### TiO2 (C2/m): adjusting the pressure to reach a given mean nearest-neighbour distance

The task is to find the pressure at which TiO2 (C2/m) has a mean nearest-neighbour distance of 1.841 Å, to within 0.001 Å, using calculations with r2SCAN in the unnamed code. Keep in mind that runs are available only at 0, 2, 4 and 6 GPa, so the answer has to be one of these values.

At 0 GPa, where we start, the calculation gives 1.851 Å. Since the value is too high and pressure usually brings the atoms closer together, there is no need to test settings on the other side. The next run, at 2 GPa, produces 1.846 Å.

A straight line through the last two runs reaches the target at about 4.0 GPa. The nearest available setting is 4 GPa, and it gives 1.841 Å. That is close enough to the target of 1.841 Å, and the search stops after three runs.